Finding the pressure that gives CaO (rock salt) the wanted lattice thermal conductivity at 300 K

At which pressure does the lattice thermal conductivity at 300 K of CaO (rock salt) reach 45.2 W/(m K), within 2.0 W/(m K)? We answered this with calculations using PBEsol in Quantum ESPRESSO. Calculations are available only at 0, 5, 10, 15 and 20 GPa, so the answer is limited to these settings.

We started at 0 GPa, which gives 25.8 W/(m K). With the first run at an extreme setting giving too low a value, there was only one way to go, and 10 GPa was run next, giving 50.3 W/(m K).

Since the results at 0 GPa and 10 GPa bracket the target, the next run was at 5 GPa, in between. It gives 38.5 W/(m K). No setting meets the tolerance. The target of 45.2 W/(m K) lies between the results at the neighbouring settings 5 GPa and 10 GPa, but neither is close enough. The nearest is 10 GPa, with 50.3 W/(m K), and a straight line between the two results reaches the target at about 7.8 GPa.